A search of crystals that contain tellurium by band gap

Among 14 crystals that contain tellurium, one with a band gap of 0.827 eV is wanted. Results within 0.070 eV count as a match. The band gap comes from PBE calculations in ABINIT, done for one candidate after another. The atomic positions and cells were relaxed with PBEsol beforehand. Each candidate has a known mean atomic mass. These values are given below.

| candidate | mean atomic mass (u) |
|---|---|
| Zn3BeTe4 (R3m) | 89.4 |
| Ba2TiTe4 (I4/mmm) | 119.0 |
| AuSbTe2 (R3m) | 143.5 |
| ZnCdTe2 (P-4m2) | 108.2 |
| CrFeTe2 (P-3m1) | 90.8 |
| Be4TeSe3 (P-43m) | 50.1 |
| CaTe3 (P4/mmm) | 105.7 |
| PtSnTe4 (P2/m) | 137.4 |
| MnTe (NiAs type) | 91.3 |
| GaInTe5 (I-4) | 117.5 |
| ZnTe (zinc blende) | 96.5 |
| Cd4TeSe3 (P-43m) | 101.8 |
| In2Te5 (I4/m) | 123.9 |
| TeO3 (R-3c) | 43.9 |

We use a trend to guide the search. For crystals that contain tellurium, earlier results link a higher mean atomic mass to a smaller band gap in most cases.

1. The search begins with Zn3BeTe4. Its band gap is 1.708 eV.
2. This result is too high. So the next candidate should have a higher mean atomic mass. I chose In2Te5, with a mean atomic mass of 123.9 u. It gives 0.781 eV.

The result lies within the tolerance. This crystal is the answer, found after two runs.